The question considered here is which of 10 crystals that contain zinc reaches a formation energy of -0.87 eV/atom to within 0.03 eV/atom. Calculations in VASP with PBEsol address it, candidate by candidate. The mean atomic mass of each candidate is already known and is listed in the following table.

\begin{tabular}{lrr}
\hline
candidate & structure & mean atomic mass (u) \\
\hline
MgZnHgTe3 & Cm & 112 \\
MgZn3O4 & R-3m & 36 \\
Mg5ZnTeSe3S2 & Pm & 51 \\
Mg7ZnCd2Te10 & Pm & 87 \\
K4ZnAsP & R3m & 47 \\
MgZn2CdSe4 & Amm2 & 73 \\
Zn2HgTe2Se & I-4m2 & 111 \\
Zn2Be2SeS3 & P3m1 & 40 \\
MgZn3Se2S2 & Fmm2 & 55 \\
Zn3Cd2HgS6 & P3m1 & 68 \\
\hline
\end{tabular}

In selecting candidates, use is made of the observation, based on earlier results for crystals that contain zinc, that a higher mean atomic mass is mostly associated with a higher formation energy.

The calculation for Mg7ZnCd2Te10, taken first, gives -0.68 eV/atom. This value is too high, so a crystal with a lower mean atomic mass is considered next: MgZn2CdSe4, whose mean atomic mass is 73 u. It gives -0.72 eV/atom. The result is above the target, which points to a crystal with a lower mean atomic mass. For Zn3Cd2HgS6, with a mean atomic mass of 68 u, the value obtained is -0.61 eV/atom. This departs from the rule of thumb: the result for Zn3Cd2HgS6 lies further from the target, so factors other than the mean atomic mass must also play a part. To lower the result, a candidate with a lower mean atomic mass is selected, namely Mg5ZnTeSe3S2 (51 u). It yields -1.09 eV/atom. The straight line defined by the last two results reaches the target at a mean atomic mass of approximately 59 u. The next calculation is therefore made for MgZn3Se2S2, whose mean atomic mass of 55 u is closest, and gives -0.87 eV/atom. The result matches the target of -0.87 eV/atom within the tolerance, so this crystal is identified as the one sought.